At which biaxial strain in the (0001) plane does the band gap of GaIn5P6 (P3m1) come to 0.523 eV, within a tolerance of 0.010 eV? This is established through calculations with PBEsol using SIESTA. The set of permitted settings comprises -2, -1, 0, +1 and +2 % and nothing beyond these.

The first run, at 0 %, gives 0.421 eV. The value falls short of the target, but one run gives no indication of the direction to take. A second run at +1 % gives 0.357 eV. The last two runs, joined by a straight line, indicate the target at roughly −1.6 %. The closest setting that can be used is −2 %, where the result is 0.528 eV. The value falls within the accepted tolerance, which brings the search to an end after three runs.